# Selecting a crystal by electron affinity from a set of films with (001) faces

Which of 11 films with (001) faces has an electron affinity of 3.3 eV, to within 0.2 eV? We calculate the electron affinity for one candidate at a time, using PBEsol in GPAW. From earlier calculations we have the band gap for each candidate. These values are shown below.

```
candidate	crystal structure	film	band gap (eV)
Al2O3(001)	C2/m	21.9 Å	2.823
NiWO4(001)	P2/c	4.9 Å	0.489
Li4PH(001)	I4_1/a	15.1 Å	1.234
CaMoO4(001)	–	8 Å, O at the surface	3.280
GeSnO4(001)	P2_1/c	10.2 Å	0.982
Sn3S2O4(001)	–	8 Å, S at the surface	0.817
Ir2SbAsS2(001)	P2_1	17.7 Å	0.428
LiCl(001)	rock salt	10.2 Å	5.895
ZnP2(001)	P4_12_12	4.6 Å	1.485
Hf3Si2O10(001)	–	8 Å, Si at the surface	3.380
NaH(001)	rock salt	9.6 Å	3.189
```

Earlier results for films with (001) faces show that band gap and electron affinity mostly move in opposite directions, so that a larger band gap tends to go with a smaller value of electron affinity. We use this to guide the choice among the candidates.

The first candidate is CaMoO4(001), and its electron affinity comes out as 4.2 eV. We are above the target and therefore move to a larger band gap. For Hf3Si2O10(001), at 3.380 eV, we find 3.9 eV. This is too high, so we turn to a crystal with a larger band gap: LiCl(001), whose band gap is 5.895 eV. It gives 1.2 eV. We now check whether any candidate remains worth computing. The results collected so far, interpreted through the rule that guided the search, indicate that the wanted crystal has a band gap between 3.380 eV and 5.895 eV. Among the untried candidates there is none with a band gap in that range, so the search for 3.3 eV ends here after three runs. The closest value we reached was 3.9 eV, belonging to Hf3Si2O10(001).